Find the thickness of a film with (110) faces for which the electron affinity of ScAlN2 (P4/mmm) is 2.00 eV, to within 0.02 eV. The electron affinity comes from r2SCAN+D3(BJ)-ATM calculations in the unnamed code. The available settings are 6.4, 10.7, 15 and 19.3 Å. There are no runs at any other setting.

The first calculation, at 6.4 Å, yields 1.94 eV. Too low at an extreme setting means the search can only move one way. The next run uses 10.7 Å and returns 2.01 eV. That is within the tolerance, so the search stops here.